For AlGaIn2Sb4 (R3m), we search for the biaxial strain in the (0001) plane that gives a density of 5.002 g/cm³ within 0.010 g/cm³. The calculations use PET-OMat-S in UPET. Calculations are possible at 0, +1, +2 and +3 % and at no intermediate or further settings.

The first run, at 0 %, gives 5.073 g/cm³.

The value so far is too high. Since stretching a crystal usually lowers its density, the next run moves to +2 %, which gives 4.927 g/cm³.

The last two runs, joined by a straight line, point to about +1.0 %. At +1 %, the nearest available setting, the result is 5.001 g/cm³.

The value falls within the tolerance, and the search concludes here.